Finding the biaxial strain in the (11-20) plane at which NaO (P-62m) has the volume per atom we want

Which biaxial strain in the (11-20) plane brings the volume per atom of NaO (P-62m) to 12.880 Å³? We accept anything within 0.020 Å³. To find out, we run MACE-MPA-0 in MACE. Nothing between the listed points is computed. The available settings are -2.4, -1.6, -0.8 and 0 %.

The search begins at 0 %, which gives 13.295 Å³. Right now we are too high. From physics, stretching a crystal usually gives it more volume. So the next run should use -1.6 %. That run gives 13.014 Å³.

Use the last two points for a linear estimate. That gives about -2.36 %. The available setting nearest to it is -2.4 %, with 12.875 Å³. This meets the target 12.880 Å³ within the tolerance. No more runs are needed.

This table puts every run from the text in one place. It keeps the order in which they ran.

```
strain (%)	volume per atom (Å³)
0	13.295
-1.6	13.014
-2.4	12.875
```